At what share of Te replaced by Se does the transverse speed of sound of CaTe (rock salt) reach 2.800 km/s, within 0.030 km/s? We answer this with PBEsol calculations in VASP. Runs are limited to 0, 25, 50, 75 and 100 %, and no intermediate settings are available.

We begin at 25 %, which gives 2.499 km/s. Because this is below the target and one run cannot show the trend, a second run at 0 % is needed. It yields 2.386 km/s. Drawing a straight line through the two most recent points gives about 92 % for the target. The closest setting we can use is 100 %, and it yields 2.983 km/s. A linear estimate from the last two results places the target near 69 %. We therefore run at 75 %, the closest available setting, and obtain 2.788 km/s. This agrees with the target of 2.800 km/s within the tolerance, and the search ends after four runs.